The problem is to find the biaxial strain in the (0001) plane at which the density of Si7Sn (P3m1) reaches 2.903 g/cm³, within 0.007 g/cm³. Calculations with PET-MAD-S 1.6 in UPET are used to answer it. The admissible settings for a run are -1, 0, +1 and +2 %. No other values can be treated.

Starting at 0 %, we obtain 3.001 g/cm³. Because stretching a crystal usually lowers its density, a result that is too high tells us on which side of the current setting to look. The next run uses +1 % and yields 2.954 g/cm³.

From a linear estimate based on the last two runs, the target should be reached at about +2.1 %. The run at +2 %, the nearest possible setting, gives 2.908 g/cm³. The result is within the tolerance, so the target of 2.903 g/cm³ is met and no further runs are needed.